We want to know at what share of Si replaced by C the mean nearest-neighbour distance of Si2Ge3 (Cm) comes to 2.084 Å, give or take 0.003 Å. To find out, we run PET-OMat-S in UPET. You can pick from 0, 25, 50, 75 and 100 %, and no other settings are possible for the runs.

The first setting is 75 %, which gives 2.077 Å. The value is below the target, but from a single run we cannot tell the direction. A second run at 25 % gives 2.256 Å. The runs at 25 % and 75 % bracket the target. We go to 50 %, between them, and get 2.085 Å. This is within the tolerance of the target, so the search stops here.

Below is the full list of runs, kept in the order in which they were made.

```
share replaced (%)  mean nearest-neighbour distance (Å)
75                                                2.077
25                                                2.256
50                                                2.085
```